### Solution sheet: biaxial strain in the (001) plane and the mean nearest-neighbour distance of Sr2TiNbO6 (P4/mmm)

Goal: the biaxial strain in the (001) plane where Sr2TiNbO6 (P4/mmm)'s mean nearest-neighbour distance comes to 2.1373 Å, within 0.0020 Å. Calculations are done with PBE in Quantum ESPRESSO 7.5. Runs are possible only at -3, -2, -1 and 0 %.

Start at 0 %. The result is 2.1466 Å. The value so far is too high. We know that stretching a crystal usually moves its atoms apart. So the next setting is -2 %. It gives 2.1258 Å. Draw a straight line through the last two results. It meets the target near -0.9 %. So the next run is at -1 %, which gives 2.1366 Å. The value lies within the tolerance, so we stop.

For reference, the table below shows each run in turn.

| strain (%) | mean nearest-neighbour distance (Å) |
|---|---|
| 0 | 2.1466 |
| -2 | 2.1258 |
| -1 | 2.1366 |